To find a formation energy of −0.4787 eV/atom within 0.1000 eV/atom among 10 crystals of four elements, the candidates are calculated one by one with MACE-MPA-0 in MACE.

Earlier calculations provide the mean nearest-neighbour distance for all candidates. These values are collected below.

| candidate | structure | mean nearest-neighbour distance (Å) |
|---|---|---|
| Cu3Ag2BrCl4 | R3m | 2.427 |
| Sr2HfTiO6 | Pmm2 | 2.101 |
| Al4AsPSe3 | P-6m2 | 2.546 |
| Ga2Fe3Co3Ir2 | P4mm | 2.513 |
| RbRu2BiO6 | P4/mmm | 2.140 |
| Ba3ZrRu2O9 | P-3m1 | 2.204 |
| AlGa7C2O8 | P1 | 1.879 |
| Zr2HfTiO8 | P2/m | 2.153 |
| Mg2GeSn2O8 | C2/m | 1.983 |
| ZrTiZn2O6 | R-3 | 1.990 |

Earlier results for crystals of four elements show that those with a larger mean nearest-neighbour distance mostly have a higher formation energy. This guides the choice of candidates.

1. The first candidate is Sr2HfTiO6, with a formation energy of −3.4002 eV/atom.
2. Too low a value calls for a larger mean nearest-neighbour distance, so Al4AsPSe3 (2.546 Å) follows. It gives −0.2261 eV/atom.
3. From a linear estimate, the target corresponds to a mean nearest-neighbour distance of about 2.511 Å. The search continues with Ga2Fe3Co3Ir2, whose mean nearest-neighbour distance of 2.513 Å is nearest, and obtains −0.1528 eV/atom.
4. With Ga2Fe3Co3Ir2, the result moved away from the target. The mean nearest-neighbour distance is therefore not all that counts, and further candidates are needed. Because the result is too high, Cu3Ag2BrCl4 is calculated next. Its mean nearest-neighbour distance of 2.427 Å is smaller, and it yields −0.4745 eV/atom.

The crystal therefore meets the requirement, and no further candidate is examined.